A crystal with a maximum zone-centre phonon frequency without LO shift of 290.4 cm⁻¹, within a tolerance of 30.0 cm⁻¹, is sought among 13 crystals of space group Pm. Calculations are performed one crystal at a time, with r2SCAN in the unnamed code. For each candidate, the mean nearest-neighbour distance has been obtained in earlier calculations. These values are listed here.

<table>
<tr><th>candidate</th><th>mean nearest-neighbour distance (Å)</th></tr>
<tr><td>Si7GeC8</td><td>1.887</td></tr>
<tr><td>Si7SnC8</td><td>1.893</td></tr>
<tr><td>Mg4ClF7</td><td>2.034</td></tr>
<tr><td>Al4SeS3</td><td>2.318</td></tr>
<tr><td>Si5GeN8</td><td>1.737</td></tr>
<tr><td>Cd4SeS3</td><td>2.558</td></tr>
<tr><td>ScAl2GaN4</td><td>1.916</td></tr>
<tr><td>Zn4Te3Se</td><td>2.554</td></tr>
<tr><td>Ga4SbAsP2</td><td>2.408</td></tr>
<tr><td>ZrTi3O8</td><td>1.857</td></tr>
<tr><td>Al3Ga2InAs6</td><td>2.464</td></tr>
<tr><td>AlInBiAs</td><td>2.606</td></tr>
<tr><td>Si7PbC8</td><td>1.896</td></tr>
</table>

Earlier results for crystals of space group Pm show that those with a larger mean nearest-neighbour distance mostly have a lower maximum zone-centre phonon frequency without LO shift. This is used to guide the choice of candidates. A first calculation for Si7PbC8 gave a maximum zone-centre phonon frequency without LO shift of 944.8 cm⁻¹. To bring the value down, the search moved to a larger mean nearest-neighbour distance: Cd4SeS3, with 2.558 Å, gave 291.3 cm⁻¹. This crystal reproduces 290.4 cm⁻¹ within the tolerance and is therefore the one that was looked for.